One at a time, 8 crystals of three elements are calculated with PBEsol in Quantum ESPRESSO until one shows a shear modulus of 92.9 GPa, within 4.0 GPa. Listed below is the mean nearest-neighbour distance of each candidate, taken from earlier calculations.

```
candidate              mean nearest-neighbour distance (Å)
Cd3PbTe4 (P-43m)                                      2.87
CaRu2P2 (I4/mmm)                                      2.48
Ru4Si3Ge (R3)                                         2.39
Ba3PbTe4 (Pm-3m)                                      3.42
NbCo2Cu (P4/mmm)                                      2.51
K4Cl3F (Pm-3m)                                        3.04
TiAl3Ru4 (Im-3m)                                      2.59
NbRuSb (half-Heusler)                                 2.65
```

Earlier results for crystals of three elements show that those with a larger mean nearest-neighbour distance mostly have a lower shear modulus, which guides the choice among these candidates.

The search starts with Ru4Si3Ge, which gives 105.5 GPa.

With the result above the target, CaRu2P2 is chosen for its larger mean nearest-neighbour distance of 2.48 Å. It gives 91.3 GPa.

The crystal thus meets the target within the tolerance, and the search ended.